Goal: find the share of Sb replaced by As at which GaAlSb2 (R3m) has a lattice parameter c of 20.58 Å, give or take 0.08 Å. Method: PBE in GPAW. The settings we could run are 0, 25, 50, 75 and 100 %. Nothing in between was computed.

At 25 % the result is 20.99 Å. The value is above the target, but one run says nothing about the slope. A second run at 75 % gives 20.23 Å.

Drawing a straight line through the last two results puts the target near 52 %. I ran the nearest setting, 50 %, and got 20.62 Å. This one is inside the tolerance, and the search ends with three runs.

Below is the full list of runs, in the order I made them.

```
share replaced (%)  c (Å)
25                  20.99
75                  20.23
50                  20.62
```